At which pressure does the mean nearest-neighbour distance of ZrTi3O8 (C2/m) reach 1.9509 Å, within 0.0020 Å? Calculations with rigid-ion Morse in LAMMPS are used to find it. Only the settings 0, 3, 6 and 12 GPa are available for runs.

Starting at 0 GPa gives 1.9603 Å.

The search moves to 3 GPa, because the value is too high and pressure usually brings the atoms closer together. At 3 GPa the result is 1.9502 Å.

This is within the tolerance, and the search ends after two runs.

An interpolation between the runs gives about 2.79 GPa for exactly 1.9509 Å.